One at a time, 12 antimony-doped crystals are calculated with PBEsol in VASP until one has a change in volume per atom of 1.57 %, within 0.20 %.

The distance to the site's neighbours of every candidate is already known from earlier calculations. The values are these.

| candidate | crystal structure | defect | mean distance to neighbours (Å) |
|---|---|---|---|
| Mg6TeSe3S2 | P3m1 | Sb-doped, cell of 36 atoms | 2.7876 |
| Pb2SeS | R-3m | Sb-doped, +1.5% biaxial strain in the (0001) plane, cell of 28 atoms | 2.8484 |
| CoNiSi4 | Pmmn | Sb-doped, cell of 24 atoms | 2.6337 |
| Au2PbP2 | Cmcm | Sb-doped, cell of 30 atoms | 3.1326 |
| SiGeN2O | Cm | Sb-doped, cell of 30 atoms | 2.0422 |
| Mg2Ge | antifluorite | Sb-doped, cell of 24 atoms | 2.9284 |
| SiGe5N8 | I-4 | Sb-doped, cell of 28 atoms | 2.0810 |
| Si3N4 | P31c | Sb-doped, cell of 28 atoms | 2.0328 |
| GeTe | R3m | Sb-doped, cell of 32 atoms | 2.9028 |
| Ge2SiN4 | spinel | Sb-doped, cell of 56 atoms | 1.9932 |
| ZrNi4Sn | F-43m | Sb-doped, cell of 24 atoms | 2.8784 |
| Si2GeN4 | Cc | Sb-doped, cell of 28 atoms | 2.1011 |

In earlier results for antimony-doped crystals, the change in volume per atom was mostly smaller where the distance to the site's neighbours was larger. This rule, limited to antimony-doped crystals, informs the selection.

The first candidate is Sb-doped Pb2SeS, with a change in volume per atom of −0.86 %. That is too low, so next comes a crystal with a smaller distance to the site's neighbours: Sb-doped CoNiSi4, at 2.6337 Å. It gives 3.68 %. A straight line through the last two results puts the target at a distance to the site's neighbours of about 2.7335 Å. Of those left, Sb-doped Mg6TeSe3S2 comes nearest (2.7876 Å) and gives 2.07 %. The search stops here without a result. The target was 1.57 %. Going by the rule and the values gathered, the distance to the site's neighbours should lie between 2.7876 Å and 2.8484 Å, yet no candidate still to be tried falls within those bounds. Sb-doped Mg6TeSe3S2 came closest, at 2.07 %.